Films that contain nitrogen screened for a wanted ionisation energy

Among 12 films that contain nitrogen, we looked for an ionisation energy of 5.71 eV, within 0.10 eV. The ionisation energy was computed with HSE06 in VASP for one candidate at a time. Before these calculations, the structures were relaxed with PBEsol. Earlier calculations provide the band gap for all candidates. The table lists them.

```
candidate      crystal structure                   film  band gap (eV)
Lu3InN4(010)                C2/m                  8.3 Å          1.266
ScAlN2(10-10)               R-3m                  4.4 Å          1.091
Ga2PN(100)                Pmn2_1                  7.0 Å          2.951
ScInN2(11-20)                  –  8 Å, N at the surface          0.912
YAl2N3(110)               Cmc2_1                 10.0 Å          2.926
Zn2NCl(010)               Pna2_1                 10.9 Å          3.412
InN(10-10)              wurtzite                 12.3 Å          0.911
AlN(110)             zinc blende                  4.6 Å          2.801
AlNO4(100)                  P2_1                 11.6 Å          3.796
AlGaPN(11-20)               P3m1                  6.9 Å          2.390
B2PN(11-20)                  R3m                  8.7 Å          1.095
GaAlN2(11-20)               P3m1                  9.4 Å          3.610
```

For films that contain nitrogen, earlier results show that the ionisation energy is mostly higher where the band gap is larger. The search made use of this.

1. AlNO4(100) was calculated first. It gives 8.69 eV.
2. The value is too high. The next candidate, Lu3InN4(010), has a smaller band gap of 1.266 eV and gives 3.97 eV.
3. The linear estimate for the band gap is 2.199 eV. Among those left, AlGaPN(11-20) is closest, at 2.390 eV. Its value is 5.69 eV.

The result is within the tolerance, so the search ends with this crystal after three runs.